Finding the pressure that gives GaCuI4 (P2/m) a chosen lattice parameter b

Here the lattice parameter b of GaCuI4 (P2/m) should come out at 3.82 Å, within 0.01 Å. The unknown is the pressure. We search for it with PBE+D3(BJ) runs in GPAW. Only a fixed set of settings is allowed: 0, 1.5, 3, 4.5 and 6 GPa.

We start at 0 GPa. The result is 4.01 Å. So far the value is too high. Since pressure usually shortens the lattice parameters, the search moves to 1.5 GPa. The result is 3.96 Å. From the last two runs, a linear estimate gives roughly 5.7 GPa. The closest setting we can use is 6 GPa. There the value is 3.83 Å. That is close enough to 3.82 Å. The search stops after three runs.